Among 13 films with (11-20) faces, one with a surface energy within 0.10 J/m² of 0.73 J/m² is sought. Calculations are performed with PBEsol in the unnamed plane-wave code for a single candidate at a time.

The table below lists the mean nearest-neighbour distance of the candidates, taken from earlier calculations.

```
candidate         crystal structure    film  mean nearest-neighbour distance (Å)
InCdSbS(11-20)                  R3m   6.6 Å                                 2.58
Ti3NbCN3(11-20)                 R3m   7.6 Å                                 2.03
Mg3ZnO4(11-20)                 R-3m   7.5 Å                                 2.03
AlInCO(11-20)                  P3m1   5.2 Å                                 1.93
MgTiO3(11-20)                   R3c  10.1 Å                                 1.88
Ni2SbAs(11-20)                P-6m2   3.8 Å                                 2.34
K4ZnP2(11-20)                  R-3m   8.4 Å                                 2.74
BaAgBi(11-20)              P6_3/mmc   9.8 Å                                 2.99
Pb5TeSeS3(11-20)                R3m   4.3 Å                                 2.75
MoGeO2(11-20)                  R-3m   5.6 Å                                 2.03
SiC(11-20)                      R3m   4.6 Å                                 1.71
Ag(11-20)                  P6_3/mmc   8.6 Å                                 2.80
ZrHfC2(11-20)                 P-6m2   5.0 Å                                 2.19
```

Earlier results for films with (11-20) faces show that those with a larger mean nearest-neighbour distance mostly have a lower surface energy. This guides the choice of candidates.

The first calculation, for AlInCO(11-20), gives 0.86 J/m².

Since the result is too high, the search moves to a larger mean nearest-neighbour distance. The candidate Ti3NbCN3(11-20), whose mean nearest-neighbour distance is 2.03 Å, gives 3.10 J/m².

Contrary to expectation, the result for Ti3NbCN3(11-20) moves away from the target. Since the mean nearest-neighbour distance does not account for everything, the search is continued. As the result exceeds the target, the next candidate should have a larger mean nearest-neighbour distance. BaAgBi(11-20), at 2.99 Å, is chosen and yields 0.68 J/m².

This crystal therefore meets the target of 0.73 J/m², and the search concludes after three runs.